A band gap of 1.4 eV, within 0.1 eV, is wanted from one of 9 crystals of three elements. Calculations with PBEsol+DMFT in w2dynamics 1.1.5 on the bands of Quantum ESPRESSO 7.5 test the candidates one after another. The structures were relaxed beforehand with HSE06. DMFT describes the paramagnet at 600 K.

As a guide, here is the known mean atomic mass of every candidate.

| candidate | mean atomic mass (u) |
|---|---|
| Lu2NiO4 (I4/mmm) | 68 |
| AlCuO2 (P6_3/mmc) | 31 |
| Co2As2O7 (C2/m) | 35 |
| ZrNiGe (half-Heusler) | 74 |
| MnWO4 (P2/c) | 50 |
| SrNiO3 (P6_3mc) | 39 |
| Mg4VO5 (I4/m) | 23 |
| La2NiSe4 (I4/mmm) | 93 |
| Mn2As2O7 (C2/m) | 34 |

Earlier results on crystals of three elements show mean atomic mass and band gap moving in opposite directions in most cases. So a higher mean atomic mass points to a smaller band gap. We start with Mn2As2O7, which gives 3.3 eV. The value is too high. Next comes Lu2NiO4, whose mean atomic mass is higher, at 68 u. It gives 1.4 eV. So this crystal is the one. The search took two runs.